## Volume per atom of SiGe2Sn (P-4m2) as a function of biaxial strain in the (001) plane

The aim is the biaxial strain in the (001) plane giving SiGe2Sn (P-4m2) a volume per atom of 25.6 Å³, within 0.1 Å³, found by GFN1-xTB calculations in tblite 0.8.0. Results are available solely for -1, 0, +1 and +2 %.

Run one, at 0 %, gives 25.2 Å³. It is known that stretching a crystal usually gives it more volume. As the value obtained so far is too low, +1 % is chosen next and yields 25.4 Å³. A straight line through the last two runs reaches the target at about +2.0 %, and the nearest available setting, +2 %, gives 25.6 Å³. This meets the target within the tolerance and concludes the search.